We search for the biaxial strain in the (001) plane that brings the band gap of Sr2SnPbO6 (C2/m) to 0.70 eV, with a tolerance of 0.01 eV. Each run uses PBE in Quantum ESPRESSO. Only the settings 0, +1.5, +3 and +4.5 % are available for runs.

The search begins at +4.5 %, with a result of 0.61 eV.

The first result, taken at an end of the range, was too low. This leaves only one direction open. Running with +3 % gives 0.70 eV.

The value is close enough to the target, so the search ends after two runs.